In-plane stress of Ti3Pt3SiGe2 (P3m1) as a function of biaxial strain in the (0001) plane

Goal: find the biaxial strain in the (0001) plane at which the in-plane stress of Ti3Pt3SiGe2 (P3m1) reaches -2.353 GPa, within 0.300 GPa. Calculations with PET-OMat-S in UPET are used to answer this. Only -1, -0.5, +0.5 and +1 % are available as settings for the runs.

First run at +1 %: 2.826 GPa.

Current result is too high, and more stretching needs more tensile stress. That points to -0.5 %, which comes out at -1.440 GPa.

The target should fall at about -0.82 %, going by a straight line through the last two runs. -1 % is the nearest available choice and gives -2.923 GPa.

Between the neighbouring settings -1 % and -0.5 % the result passes -2.353 GPa, but neither run lands within tolerance. Best available is -1 % (-2.923 GPa). Interpolating linearly gives about -0.81 %.

Runs so far, in chronological order:

```
strain (%)	in-plane stress (GPa)
1	2.826
-0.5	-1.440
-1	-2.923
```